## Finding the biaxial strain in the (001) plane that gives Ta (bcc) the wanted mean nearest-neighbour distance

The task here is to find the biaxial strain in the (001) plane at which Ta (bcc) has a mean nearest-neighbour distance of 2.8305 Å, allowing 0.0020 Å either way. The calculations use PBEsol in Quantum ESPRESSO 7.5. I can only run the calculation at the following settings: -2, -1, 0, +1 and +2 %.

A run at +1 % comes first, and it yields 2.8472 Å. My result is too high at this point. Since stretching a crystal usually moves its atoms apart, the next setting should be 0 %. It gives 2.8387 Å. If I draw a straight line through the last two results, it meets the target near −1.0 %. I run the closest available setting, −1 %, and obtain 2.8306 Å. This result lies within the tolerance of the target value, so no further run is needed.